# Screening crystals of two elements for a given cohesive energy

Which of 12 crystals of two elements has a cohesive energy of 3.4 eV/atom, within 0.1 eV/atom? The cohesive energy is calculated with PBEsol in VASP, one candidate at a time. All calculations start from structures relaxed earlier with r2SCAN+D3(BJ).

Known beforehand for all candidates is the mean atomic mass, given here:

| candidate | structure | mean atomic mass (u) |
|---|---|---|
| InS | R3m | 73.44 |
| SiS2 | P4_2/nmc | 30.74 |
| CS2 | rutile | 25.38 |
| InSe | R3m | 96.90 |
| CO2 | rutile | 14.67 |
| SO2 | Aea2 | 21.35 |
| SiS2 | Ibam | 30.74 |
| SiSe2 | CdI2 type | 62.01 |
| SiS2 | CdI2 type | 30.74 |
| GeO2 | CdI2 type | 34.88 |
| SiO2 | CdI2 type | 20.03 |
| GeS2 | P4_2/nmc | 45.58 |

The search is guided by earlier results for crystals of two elements, in which a higher mean atomic mass mostly came with a lower cohesive energy.

First, InS is calculated. Result: 3.6 eV/atom. Above target, so the next candidate is InSe, with a higher mean atomic mass of 96.90 u. It gives 3.4 eV/atom. With this result inside the tolerance, the crystal is identified and the search is complete after two runs.